The mean nearest-neighbour distance of NiAs2 (Pnnm) as a function of thickness of a film with (100) faces

For NiAs2 (Pnnm), the thickness of a film with (100) faces is sought at which the mean nearest-neighbour distance equals 2.318 Å within a tolerance of 0.003 Å. The mean nearest-neighbour distance is calculated with PET-OMat-S using UPET 0.3.1. Calculations are available only at 4.7, 7.1, 9.5 and 11.8 Å.

Starting at 4.7 Å, the calculation gives 2.266 Å.

A value that is too low at the very edge of the range leaves only one direction open. Accordingly, 9.5 Å is tried next, with a result of 2.306 Å.

Since the previous step went the right way but fell short, the next setting lies further on, at 11.8 Å. It gives 2.318 Å.

The result meets the target of 2.318 Å within the tolerance, so the search stops after three runs.